# Adjusting the strain along the line at right angles to a shortest lattice vector under uniaxial stress to reach a required film height of Al4TeSe2S (single layer)

A film height of 5.03 Å, within 0.01 Å, is targeted for Al4TeSe2S (single layer) by varying the strain along the line at right angles to a shortest lattice vector under uniaxial stress. All runs were made in VASP with PBEsol. Calculations can be carried out at 0, +1, +2 and +4 % only.

The first run, at 0 %, gives 5.13 Å. +1 % was taken next, giving 5.10 Å. This follows because the first run, made at an extreme setting, was too high, so only settings on one side were left. The linear estimate based on the last two points is about +3.3 %. Since +4 % is the nearest setting that can be used, it was run next and yields 5.03 Å. That lies within the tolerance, and no further runs were needed.

All runs described above are listed below in the order in which they were carried out.

```
strain (%),height (Å)
0,5.13
1,5.10
4,5.03
```